Which biaxial strain in the (001) plane gives WO3 (ReO3 type) a strain normal to the plane of -0.09 %, within 0.01 %? We answer this with PBE calculations in CP2K 2026.2. Here the calculation accepts only a few settings, namely -1, -0.5, +0.5 and +1 %.

We start with -1 % and obtain 0.13 %.

The value so far is too high. Since a crystal that is stretched in a plane usually gets thinner across it, we move to +0.5 %, which gives -0.07 %.

The direction is right and the step too short, so we continue to +1 % and obtain -0.13 %.

No available setting meets the tolerance. The target of -0.09 % falls between +0.5 % and +1 %, of which +0.5 % comes closer with -0.07 %. Interpolating linearly between them, we expect the target at roughly +0.67 %.